The aim is a volume per atom of 32.284 Å³ for AlGaIn2Sb4 (Pmm2), within 0.050 Å³, by changing the strain along [010] under uniaxial stress. Each setting was calculated with r2SCAN, using VASP. Since the calculations can only be done at -3, -1.5, 0, +1.5 and +3 %, the question really comes down to which of these settings gets closest.

A first run at 0 % gives 32.090 Å³. The current result is too low, and stretching a crystal usually gives it more volume. Putting those two together, the next setting to try was +1.5 %. It gave 32.319 Å³. This is close enough to the target of 32.284 Å³, and the search ends after two runs.